Target: a lattice parameter c of 5.163 Å (tolerance 0.004 Å) for CoRuSi2 (P4mm), adjusted through the pressure. Method: PBE, VASP. Calculations are available only at 0, 3, 6, 9 and 12 GPa.

The search starts at 0 GPa, with a result of 5.209 Å.

It is known that pressure usually shortens the lattice parameters. As the value so far is too high, the next run used 6 GPa and yielded 5.163 Å. The deviation from the target of 5.163 Å is within the tolerance, and the search ends after two runs.